The goal is a volume per atom of 22.655 Å³ for In2Cu2SnSb (P-4m2), give or take 0.050 Å³. The question is what biaxial strain in the (001) plane gets there. We use SevenNet-0 calculations in SevenNet to find out. Runs were possible at a fixed set of settings only. These were 0, +1.5, +3 and +4.5 %.

The first run is at +3 %. It gives 23.323 Å³. The current value is too high. Here the physics helps, since stretching a crystal usually gives it more volume. The next setting is therefore 0 %. It gives 22.652 Å³.

This is close enough to the target of 22.655 Å³. The search stops after two runs. An interpolation between the runs puts the exact value of 22.655 Å³ at about +0.01 %.